We look for a crystal with an effective electron mass of 0.377 mₑ, give or take 0.020 mₑ, among 12 crystals of space group R-3m. Each candidate is calculated in turn with LDA in Quantum ESPRESSO.

Earlier calculations provide the minimum direct gap of every candidate, as summarized in the following table.

| candidate | minimum direct gap (eV) |
|---|---|
| NaInO2 | 2.25 |
| KLaS2 | 2.60 |
| Ge5SnN8 | 1.53 |
| MgHgO2 | 2.27 |
| KYO2 | 4.11 |
| NaScO2 | 4.71 |
| Y2ScGaN4 | 1.29 |
| YInN2 | 2.18 |
| LiSbTe2 | 0.67 |
| AlAgO2 | 2.20 |
| Sc4InN5 | 1.27 |
| HfGe5N8 | 1.13 |

For crystals of space group R-3m, earlier calculations show that the effective electron mass is mostly larger where the minimum direct gap is larger. We made use of this trend when choosing candidates.

We start with KLaS2, which gives 0.599 mₑ.

The result is above the target. We therefore pick Ge5SnN8, whose minimum direct gap is smaller at 1.53 eV, and obtain 0.211 mₑ.

A straight-line estimate through the latest two results gives a minimum direct gap of about 1.99 eV. Of the candidates not yet calculated, YInN2 lies nearest, at 2.18 eV, and yields 0.204 mₑ.

Here the result for YInN2 went against the trend in minimum direct gap, moving away from the target. We take this into account and continue. Since the value is too low, the next choice is MgHgO2, with a larger minimum direct gap of 2.27 eV. Its result is 0.375 mₑ.

This crystal is the one the search was after. Finding it took four runs in total.